### Finding the strain along [001] under uniaxial stress that gives PbSe (rock salt) a chosen volume per atom

At which strain along [001] under uniaxial stress does the volume per atom of PbSe (rock salt) reach 30.46 Å³, within 0.06 Å³? Calculations with PET-OMat-S in UPET answer the question. Calculations are available only at 0, +1.2, +2.4 and +3.6 %.

At 0 %, the first calculation gives 30.04 Å³.

The value found up to this point is too low. Stretching a crystal usually gives it more volume, so the search moves to +1.2 %, where the result is 30.33 Å³.

The last step helped but fell short, so +2.4 %, further on, comes next. It yields 30.61 Å³.

The search ends without a match. Between +1.2 % and +2.4 %, two adjacent settings, the result crosses the target of 30.46 Å³, although neither comes within the tolerance. Of the two, +1.2 % comes closest with 30.33 Å³. Interpolating linearly gives a setting of about +1.8 %.